### Adjusting pressure to reach a chosen density in VN (rock salt)

For VN (rock salt), the density depends on the pressure. Runs with PBE in the unnamed code find the pressure that gives 6.32 g/cm³, within 0.01 g/cm³. Calculations can be done at 0, 0.3, 5 and 7.5 GPa and at no other setting.

Run 1 is at 0 GPa. It gives 6.18 g/cm³. The value so far is too low. Since pressure raises the density, the next setting is 0.3 GPa. It gives 6.19 g/cm³. A linear estimate from the last two runs gives about 4.20 GPa. The run is made at 5 GPa, the nearest setting. Result: 6.28 g/cm³. Drawing a straight line through the last two results points to about 7.09 GPa. The next run is at 7.5 GPa, the nearest possible. It gives 6.33 g/cm³. This is close enough. The search stops.